Which of these 10 crystals that contain potassium reaches a longitudinal speed of sound of 4.249 km/s, to within 0.100 km/s? Candidates were calculated one by one, r2SCAN in VASP.

The table lists the volume per atom for each candidate, from previous calculations.

| candidate | structure | volume per atom (Å³) |
|---|---|---|
| K3TeF | Pm-3m | 29.04 |
| K2ReI6 | Fm-3m | 40.90 |
| KFeF3 | cubic perovskite | 13.67 |
| K2NiAs2 | Cmcm | 26.39 |
| K3SeF | Pm-3m | 26.46 |
| K2O | antifluorite | 21.56 |
| Rb2KAlF6 | Fm-3m | 16.18 |
| K3SF | Pm-3m | 25.27 |
| KCaF3 | cubic perovskite | 17.28 |
| K5SrCaP3 | I-4m2 | 32.44 |

The choice is guided by earlier results for crystals that contain potassium, where a larger volume per atom mostly came with a lower longitudinal speed of sound.

KCaF3 first: 5.967 km/s. Too high. Moving to a larger volume per atom, I ran K3TeF (volume per atom 29.04 Å³) and got 3.845 km/s. From a straight-line estimate the target should lie at a volume per atom of about 26.80 Å³. Next is K3SeF (26.46 Å³), giving 4.223 km/s. That is close enough to 4.249 km/s to be within the tolerance, so this crystal is the one sought.